# Which share of S replaced by Se gives ZrHfSi2S2 (P4mm) the wanted lattice parameter c?

The question here is at which share of S replaced by Se the lattice parameter c of ZrHfSi2S2 (P4mm) reaches 8.32 Å, within 0.04 Å. Calculations with PBE in the unnamed code answer it. Since the calculations can only be done at 0, 25, 50, 75 and 100 %, the question really comes down to which of these settings gets closest.

I started at 50 %, which gives 8.60 Å.

Too high so far. To see which way the value moves, a second run was made at 100 %, with the result 8.94 Å.

A straight line through the last two runs reaches the target at about 9 %. The nearest setting available is 0 %, which gives 8.14 Å.

If the value changed linearly, the target would be reached near 22 %. So the next run is at 25 %, the nearest setting available, giving 8.30 Å.

That is within the tolerance, so the search stops here.